Which of 11 crystals that contain ruthenium has a maximum zone-centre phonon frequency without LO shift of 146 cm⁻¹, within 20 cm⁻¹? The maximum zone-centre phonon frequency without LO shift is calculated with PET-OMAD-S in UPET, one candidate at a time.

The table lists the mean nearest-neighbour distance of every candidate, taken from earlier calculations.

| candidate | structure | mean nearest-neighbour distance (Å) |
|---|---|---|
| Hf2Ru3MoSi3 | Amm2 | 2.507 |
| TiRu6W | P4/mmm | 2.687 |
| CuRu3 | P-6m2 | 2.603 |
| NbAl2Ru3 | P4/mmm | 2.615 |
| RuGeO4 | Cmmm | 1.918 |
| Ba2RuH6 | Fm-3m | 1.967 |
| CuRu | WC type | 2.603 |
| AgIrRu2 | Pmmm | 2.628 |
| Ru2MoSi4Ge2 | Cm | 2.463 |
| HfRu | CsCl type | 2.777 |
| CuAgRu | I4mm | 2.609 |

Guide for crystals that contain ruthenium, from earlier results: a larger mean nearest-neighbour distance mostly comes with a lower maximum zone-centre phonon frequency without LO shift.

For AgIrRu2, the first candidate, the result is 222 cm⁻¹.

Above the target. A larger mean nearest-neighbour distance is tried with TiRu6W (2.687 Å), which gives 233 cm⁻¹.

Against the rule of thumb, TiRu6W moved the result away from the target, so mean nearest-neighbour distance alone does not decide. The search continues. Since the value lies above the target, the search picks HfRu, whose mean nearest-neighbour distance of 2.777 Å is larger. It gives 159 cm⁻¹.

The match to 146 cm⁻¹ identifies this crystal as the one sought. Three runs were made in all.